This section determines the pressure required for SrTiO3 (cubic perovskite) to reach a density of 5.04 g/cm³ within 0.02 g/cm³. All runs were performed in CP2K at the rev-vdW-DF2 level. Runs can be carried out at 0, 5, 10 and 20 GPa and at no other settings.

The search was started at 5 GPa, where a value of 5.17 g/cm³ was obtained.

Because pressure raises the density, a result that is too high indicates on which side the next setting lies. 0 GPa was therefore run, giving 5.03 g/cm³.

The target of 5.04 g/cm³ is thereby met within the tolerance, and the search was stopped.

An exact value of 5.04 g/cm³ would be expected at approximately 0.36 GPa, by interpolation between the runs.